# Finding a crystal with a chosen volume per atom among crystals of space group Pmm2 that contain gallium

The question is which of 8 crystals of space group Pmm2 that contain gallium reaches a volume per atom of 18.57 Å³, to within 0.50 Å³. Each candidate is calculated in turn using PBEsol in VASP 6.6.1. The candidates and their known mean atomic masses are listed in the table.

| candidate | mean atomic mass (u) |
|---|---|
| GaIn3Sb3N | 99 |
| Ga2In2SbP3 | 73 |
| GaIn3Sb3As | 107 |
| GaIn3Sb2As2 | 101 |
| GaIn3SbP3 | 79 |
| Ti2GaTlS6 | 56 |
| GaIn3Sb3P | 101 |
| ScGaTe2H2 | 62 |

Earlier results for crystals of space group Pmm2 that contain gallium show that those with a higher mean atomic mass mostly have a larger volume per atom. This was used to guide the choice of the next candidate. We start with GaIn3Sb2As2, which gives a volume per atom of 29.83 Å³. Because this is too high, we move to a lower mean atomic mass and calculate ScGaTe2H2, whose mean atomic mass is 62 u. This gives 17.60 Å³. Because this is too low, we move to a higher mean atomic mass and calculate Ga2In2SbP3, whose mean atomic mass is 73 u. This gives 24.63 Å³. From the results so far and the rule that guided the search, the wanted crystal should have a mean atomic mass between 62 u and 73 u. None of the untried candidates lies in this range. The closest result was that of ScGaTe2H2, with 17.60 Å³.